# Search among crystals that contain arsenic for a specified Young's modulus

Which of 11 crystals that contain arsenic has a Young's modulus of 63 GPa within 2 GPa? To answer this, candidates were calculated one after another using MACE-MPA-0 as implemented in MACE 0.3.16.

For reference, the values of volume per atom obtained in earlier calculations are summarised below for all candidates.

\begin{tabular}{lrr}
\hline
candidate & structure & volume per atom (Å³) \\
\hline
SrLi2MgAsPO8 & P3 & 11.6 \\
Ga3As2P & I-4m2 & 22.7 \\
Ga2In2SbAs2P & Pmm2 & 27.3 \\
GaAs & NiAs type & 19.5 \\
InBSbAs & R3m & 23.9 \\
Mg4CdHgAs4 & Pm & 22.4 \\
Ga3In3As4P2 & Pm & 25.6 \\
AlInBAs3 & P3m1 & 22.3 \\
Sr3CaAs2H2 & Fmmm & 25.2 \\
ZrHfNi8As4 & Cmmm & 13.5 \\
LaAsO4 & I4\_1/amd & 15.4 \\
\hline
\end{tabular}

Previous results for crystals that contain arsenic show a general tendency for the Young's modulus to be lower when the volume per atom is larger, and candidates were chosen with this in mind.

The first candidate is SrLi2MgAsPO8, for which the Young's modulus comes out at 117 GPa. Being above the target, this result points to a larger volume per atom. GaAs, with 19.5 Å³, was therefore calculated next and gives 65 GPa. This crystal meets the requirement, and no further candidates were examined.